Objective: find the pressure at which the density of AlCu2Ag (R3m) reaches 8.28 g/cm³ within 0.02 g/cm³. Each run is a PET-OMAD-S calculation in UPET. Runs are available only at the following settings: 0, 1.5, 3, 4.5 and 6 GPa.

Run 1, at 0 GPa: 8.09 g/cm³. The current result is too low. It is known that pressure raises the density. Accordingly, 3 GPa is chosen next. Result: 8.28 g/cm³. This value lies within the tolerance around the target of 8.28 g/cm³, so the search stops here.